This section concerns the pressure needed for the band gap of Ga2AsP (P3m1) to reach 0.79 eV, within a tolerance of 0.01 eV. I ran PBE calculations in GPAW 26.7.0 at successive settings. Calculations can be carried out only at the following settings: 0, 1.5, 3 and 4.5 GPa.

The initial calculation at 0 GPa resulted in 0.67 eV.

My first run, at an end of the range of settings, fell short of the target. With every remaining setting on one side of it, I continued with 1.5 GPa and obtained 0.79 eV.

The result agrees with the target within the tolerance, and the search was complete after two runs.